The target is a density of 9.107 g/cm³ for InAuO (Cmme), with a tolerance of 0.009 g/cm³. The setting to be varied is the biaxial strain in the (100) plane. All runs use PET-MAD-S 1.6 in UPET 0.3.1. The choice of setting is limited. A run can be made at -3, -2, -1 and 0 % only.

We begin at 0 %. The result is 9.000 g/cm³. So far the result is too low. It is known that stretching a crystal usually lowers its density. The search therefore moves to -2 %. The value there is 9.113 g/cm³.

That value falls within the tolerance, and the search stops here. If we interpolate between the runs, exactly 9.107 g/cm³ corresponds to about -1.89 %.